## Finding the share of V replaced by Nb that gives TaVN2 (P-6) a set lattice parameter c

RPBE calculations in VASP are used to find the share of V replaced by Nb at which TaVN2 (P-6) has a lattice parameter c of 5.7149 Å, to within 0.0070 Å. The available settings are 0, 33.3, 66.7 and 100 %, and no runs can be made at other values.

The first run, at 66.7 %, gives 5.8342 Å. The value is above the target, and the direction is not yet known. Second run at 33.3 % gives 5.7394 Å. Continuing in the same direction to 0 % gives 5.7135 Å. That is near enough to 5.7149 Å, so the search ends after three runs.